Task: among 12 crystals that contain cerium, find one with a longitudinal speed of sound of 5.069 km/s to within 0.100 km/s. Candidates are calculated one after another with PBEsol in VASP.

Earlier calculations give the mean nearest-neighbour distance for all candidates, collected in this table.

| candidate | structure | mean nearest-neighbour distance (Å) |
|---|---|---|
| CePdSn | half-Heusler | 2.868 |
| Ce2TiO6 | P-3m1 | 2.158 |
| CeO | rock salt | 2.457 |
| LaCeO3 | P3m1 | 2.379 |
| CePt | CsCl type | 3.036 |
| NaCeTi2O6 | Fm-3m | 2.082 |
| Ba2CeRuO6 | Fm-3m | 2.199 |
| Ce2ZrS6 | P-3m1 | 2.696 |
| CeO2 | fluorite | 2.337 |
| CeSnO4 | R-3m | 2.243 |
| CeIr3B | Pm-3m | 2.286 |
| Ce3InO | Pm-3m | 2.605 |

Among crystals that contain cerium, a larger mean nearest-neighbour distance mostly goes with a lower longitudinal speed of sound in earlier results. We use that to guide the choice.

CePdSn goes first and gives 4.112 km/s. Below target. Next is Ce2ZrS6, with a smaller mean nearest-neighbour distance (2.696 Å). Result: 5.048 km/s. So this crystal is the one the search was after. Done after two runs.